**Finding a target maximum zone-centre phonon frequency without LO shift among crystals that contain gallium**

To find which of 13 crystals that contain gallium reaches a maximum zone-centre phonon frequency without LO shift of 729.1 cm⁻¹ within 20.0 cm⁻¹, the maximum zone-centre phonon frequency without LO shift is calculated for one candidate after another with SevenNet-l3i5 in SevenNet 0.13.0. The volume per atom of each candidate is known from previous calculations:

| candidate | structure | volume per atom (Å³) |
|---|---|---|
| ZnGa2PbO6 | P-6m2 | 12.36 |
| Al3GaS6 | R-3 | 18.47 |
| Al2Ga4P3N3 | P3m1 | 15.79 |
| AlGaAu | half-Heusler | 19.21 |
| Sc2Ga2SbN5 | I-4m2 | 14.07 |
| Zn2GaAgS4 | Pmn2_1 | 21.19 |
| GaHgSbS | R3m | 28.59 |
| Al3Ga3As2P4 | Pmm2 | 21.66 |
| AlGa4As4N | I-4m2 | 20.80 |
| Al5GaN6 | P31m | 10.80 |
| YSc2GaN4 | I4/mmm | 12.05 |
| GaP | rock salt | 16.61 |
| Al2GaAs3 | I-4m2 | 23.74 |

For crystals that contain gallium, previous results link a larger volume per atom to a lower maximum zone-centre phonon frequency without LO shift in most cases, which informs the next choice.

The first candidate is Zn2GaAgS4, with a calculated maximum zone-centre phonon frequency without LO shift of 336.9 cm⁻¹. Too low. The next choice is YSc2GaN4, whose volume per atom is smaller at 12.05 Å³. It yields 509.8 cm⁻¹. This is too low, so the next candidate has a smaller volume per atom: Al5GaN6, with 10.80 Å³. It gives 717.1 cm⁻¹. This is the crystal sought, and the search ends.